**Finding the biaxial strain in the (001) plane that gives NaVO2 (R-3m) a chosen volume per atom**

The biaxial strain in the (001) plane is varied until the volume per atom of NaVO2 (R-3m), calculated with PBEsol in VASP 6.6.1, lies within 0.030 Å³ of 9.997 Å³. The choice is limited to -1.5, 0, +1.5 and +3 %, since runs are possible only there.

The first run, at 0 %, gives 10.203 Å³. −1.5 % comes next and gives 10.000 Å³. It was chosen because the value so far is too high and stretching a crystal usually gives it more volume. This is within the tolerance, so the search ends after two runs.